Finding the biaxial strain in the (0001) plane that gives HfTe2 (CdI2 type) a target density

I wanted to find the biaxial strain in the (0001) plane at which HfTe2 (CdI2 type) has a density of 8.190 g/cm³, give or take 0.020 g/cm³, and used PBE+D3(BJ) in the unnamed plane-wave code to get there. My runs are limited to -2, -1, 0, +1 and +2 %, with nothing in between.

First I tried 0 %. That gives 8.375 g/cm³. At this point the value is too high. Since stretching a crystal usually lowers its density, I moved to +2 %, which gave 8.123 g/cm³. Linearly, the last two runs point to about +1.5 %. I used +1 %, the nearest available setting, which comes out at 8.245 g/cm³. Neither +1 % nor +2 % is within the tolerance, although 8.190 g/cm³ lies between their results and there is no setting in between. +1 % is the closest, giving 8.245 g/cm³. Linear interpolation gives about +1.5 % for the target.